The question now is which of 8 crystals that contain aluminium has an elastic constant C13 of 93 GPa, to within 2 GPa. I calculate the elastic constant C13 with PBE in ABINIT, one candidate at a time. From earlier calculations I already know the formation energy of each candidate:

```
candidate  structure  formation energy (eV/atom)
AlGaInP3        P3m1                       -0.40
AlGaSbAs        P3m1                       -0.26
AlN         wurtzite                       -1.41
Al4AsP3          R3m                       -0.59
ScAl2InN4       P3m1                       -0.98
Al3P2N          P3m1                       -0.59
Al4AsP3        P-4m2                       -0.59
Al2PN           P3m1                       -0.68
```

Among crystals that contain aluminium, a higher formation energy has mostly gone with a lower elastic constant C13 in earlier results, so I let that steer the search.

1. For AlGaSbAs, the first candidate, I find 23 GPa.
2. Too low, then. I move to ScAl2InN4, whose formation energy is lower at -0.98 eV/atom, and get 102 GPa.
3. Too high, then. I move to Al2PN, whose formation energy is higher at -0.68 eV/atom, and get 62 GPa.

This is where the search ends without a match. The rule and the results both point to a formation energy between -0.98 eV/atom and -0.68 eV/atom, and no untried candidate has one there. The nearest result belongs to ScAl2InN4, at 102 GPa.